Using VASP with optPBE-vdW, 9 crystals of space group Cm that contain sulfur are screened one at a time for a band gap of 1.50 eV, within 0.07 eV.

Known values of the mean nearest-neighbour distance, from earlier calculations, are as follows.

| candidate | mean nearest-neighbour distance (Å) |
|---|---|
| Si2Te3S | 2.37 |
| Ti5Se3S | 2.56 |
| Si2TeS3 | 2.22 |
| Nb5Se3S | 2.61 |
| Zr5Se3S | 2.74 |
| GaIn3Te2S4 | 2.49 |
| W4Te5S3 | 2.56 |
| Ga3InTe2S4 | 2.41 |
| Hf5Se3S | 2.72 |

Guided by earlier results for crystals of space group Cm that contain sulfur, where a larger mean nearest-neighbour distance mostly came with a smaller band gap, the search picks candidates accordingly. A first calculation for Ga3InTe2S4 returns 1.76 eV. That is too high, so a crystal with a larger mean nearest-neighbour distance is next: GaIn3Te2S4, with a mean nearest-neighbour distance of 2.49 Å. It gives 1.49 eV. GaIn3Te2S4 meets the target with 1.49 eV, after two runs.